Here the task is to tune the strain along [001] under uniaxial stress until the transverse strain of WMoTe4 (Pmma) is 0.22 %, within 0.02 %. The runs are done with rVV10 in the unnamed code. You can only run the calculation at the following settings: -1, -0.5, +0.5 and +1 %.

We start at +1 % and get −0.22 %. At this point the result is too low, and a crystal that is stretched in one direction usually shrinks across it. The search therefore continues with +0.5 %, which yields −0.11 %.

Fitting a straight line through the last two runs gives about −1.00 % for the target. The next run is therefore at −1 %, the nearest available setting, and gives 0.22 %. The result is within the tolerance, and the search is finished after three runs.